## Screening of crystals that contain sodium for maximum zone-centre phonon frequency without LO shift

Which of 13 crystals that contain sodium has a maximum zone-centre phonon frequency without LO shift of 995.59 cm⁻¹, within 30.00 cm⁻¹? To answer this, the maximum zone-centre phonon frequency without LO shift is calculated for one candidate at a time with SevenNet-0 in SevenNet.

Each candidate's mean nearest-neighbour distance, from earlier calculations, appears in the table below.

| candidate | structure | mean nearest-neighbour distance (Å) |
|---|---|---|
| NaAlTe2 | P3m1 | 2.689 |
| Na2CuSi2O6 | P2_1/c | 1.779 |
| NaTi2BiO6 | I-42m | 2.071 |
| NaSrLaTeO6 | F-43m | 2.144 |
| NaLiTaNbO6 | R3 | 1.986 |
| NaPF6 | R-3 | 1.725 |
| Na3BrCl2 | P-6m2 | 2.888 |
| NaLaSn2O6 | I-42m | 2.167 |
| Na2CdFeAs2 | P-4m2 | 2.793 |
| Na2CuSbO4 | P-6m2 | 2.074 |
| NaH6SO6F | R3 | 1.173 |
| NaNiAgF4 | I4mm | 2.088 |
| Na6BiAs | P-6m2 | 3.044 |

For crystals that contain sodium, earlier results indicate that the maximum zone-centre phonon frequency without LO shift is mostly lower where the mean nearest-neighbour distance is larger. This trend guides the choice.

1. Calculation begins with NaLaSn2O6, which gives 727.84 cm⁻¹.
2. Too low a result leads to NaLiTaNbO6, a candidate with a smaller mean nearest-neighbour distance (1.986 Å). The calculation gives 886.88 cm⁻¹.
3. From a straight line through the two latest points, a mean nearest-neighbour distance of about 1.862 Å is expected to meet the target. Next comes Na2CuSi2O6, whose mean nearest-neighbour distance of 1.779 Å is the closest available, with a result of 988.12 cm⁻¹.

The result matches the target of 995.59 cm⁻¹ within the tolerance, so this is the crystal that was looked for.